# Finding the pressure that gives Al4As2PN (R3m) the wanted mean nearest-neighbour distance

Problem: at which pressure does the mean nearest-neighbour distance of Al4As2PN (R3m) reach 2.20 Å, to within 0.01 Å? We answer this with PET-OMAD-S calculations in UPET. Keep in mind that calculations are available only at 0, 3, 6 and 9 GPa, so the answer has to be one of these settings.

A first run at 0 GPa gives 2.22 Å. So far the result is too high. Recall that pressure usually brings the atoms closer together. Following that, we try 6 GPa next and obtain 2.18 Å. Fitting a straight line to the last two results suggests 3.0 GPa. Rounding to the nearest available setting, we run 3 GPa and get 2.20 Å. The result lies within the tolerance, and we are done.